For AlBN2 (P3m1), we want the strain along [0001] under uniaxial stress at which its band gap equals 3.969 eV within 0.030 eV. Runs with PBEsol in FLEUR settle this. Only the settings -1.2, 0, +1.2 and +2.4 % were available for the calculations.

We start at 0 %, which gives 4.033 eV.

That is too high, and one run does not tell us which way to go, so a second run follows at +1.2 %. It gives 3.891 eV.

Between the neighbouring settings 0 % and +1.2 %, the result passes from one side of 3.969 eV to the other, yet neither value is within the tolerance. We therefore keep 0 %, which gives 4.033 eV. A straight line through the two results suggests that the target would be met at about +0.5 %.